## Maximum zone-centre phonon frequency without LO shift among crystals of space group P-4m2

The aim is to identify, among 9 crystals of space group P-4m2, a crystal whose maximum zone-centre phonon frequency without LO shift is 260.8 cm⁻¹ within 10.0 cm⁻¹. Calculations with PBE in VASP are performed on one candidate at a time.

The table below lists the bulk modulus of every candidate, taken from earlier calculations.

| candidate | bulk modulus (GPa) |
|---|---|
| In2SbP | 45.9 |
| Cu3Ag3N2 | 89.1 |
| Mg2SeS | 50.3 |
| GaInN2 | 142.0 |
| Si2GeC | 113.0 |
| Si3C | 122.5 |
| Al2BiAs | 50.1 |
| GaAlSb2 | 47.1 |
| Si3Ge | 81.9 |

Prior results for crystals of space group P-4m2 suggest that the maximum zone-centre phonon frequency without LO shift is mostly higher where the bulk modulus is higher, and the search makes use of this relation.

The search begins with Si3C, for which the calculation gives 611.5 cm⁻¹.

As the result is too high, In2SbP is chosen next, its bulk modulus of 45.9 GPa being lower. It produces 264.7 cm⁻¹.

The result matches the target of 260.8 cm⁻¹, so this crystal is the one sought, found after two runs.